Dependence of the effective hole mass of WMoTeS3 (single layer) on biaxial strain in its plane

Calculations with r2SCAN in GPAW are used to find the biaxial strain in its plane at which WMoTeS3 (single layer) has an effective hole mass of 2.205 mₑ, within 0.080 mₑ. Calculations can be carried out at 0, +0.8, +1.6 and +3.2 % and at no other settings.

A value of 2.037 mₑ results from the initial run at +1.6 %. A second run at 0 % is needed, because the first value is too low and one run gives no direction. It yields 3.026 mₑ.

A run at +0.8 % follows, as the target lies between the results at 0 % and +1.6 %. The value obtained is 2.423 mₑ. 2.205 mₑ is bracketed by the results for +0.8 % and +1.6 %, two neighbouring settings, but neither result is within the tolerance, so no setting is found. The nearest result, 2.037 mₑ, was obtained for +1.6 %. Interpolation along a straight line between the two gives about +1.25 %.